For Si2GeSn3N8 (Pm), the question is at which strain along [001] under uniaxial stress the volume per atom reaches 13.758 Å³, within 0.009 Å³. Calculations with PBE in VASP 6.6.1 answer it one run at a time. It helps to keep in mind that the calculations cover just -2, -1, 0, +1 and +2 %, and nothing beyond these settings.

At 0 %, the starting point, the result is 13.822 Å³. The value so far is too high. Since stretching a crystal usually gives it more volume, the next setting to try is −2 %, on the side this points to. It gives 13.738 Å³. The target lies between the results at −2 % and 0 %, so the next run is at −1 %, between the two. It gives 13.782 Å³. Two adjacent settings, −2 % and −1 %, produce results on opposite sides of 13.758 Å³, but both are too far from it to count. The search therefore finds no suitable setting. The closest result belongs to −2 %, at 13.738 Å³, and linear interpolation between the two puts the target near −1.5 %.